The transverse strain of TiO2 (P3_221) is to be brought to -0.6 % (tolerance 0.1 %) by varying the strain along [1-100] under uniaxial stress. Each run uses r2SCAN in VASP. Runs can be set up at -1.6, -0.8, +0.8 and +1.6 %. Intermediate settings are not possible.

At +0.8 % the first run gives -0.3 %. So far the value is too high. The next run uses +1.6 %, chosen because a crystal that is stretched in one direction usually shrinks across it. It gives -0.6 %. That meets the target -0.6 % within tolerance. Search stopped after two runs.